For InCuSe2 (P-4m2), the question is which biaxial strain in the (001) plane gives a strain normal to the plane of -3.0 %, with a tolerance of 0.3 %. The runs use PBEsol+D3 in SIESTA 5.4.2. Calculations are available only at -2, -1, +1 and +2 %.

At -1 %, the first calculation gives 1.5 %.

So far the value is too high. It is known that a crystal that is stretched in a plane usually gets thinner across it, and this points to +1 % as the next setting. The calculation there gives -1.5 %.

A straight line through the last two runs reaches the target at about +2.0 %. The nearest available setting is +2 %, which gives -3.0 %.

Since the value is now within the tolerance, no further runs are needed. The search took three runs in all.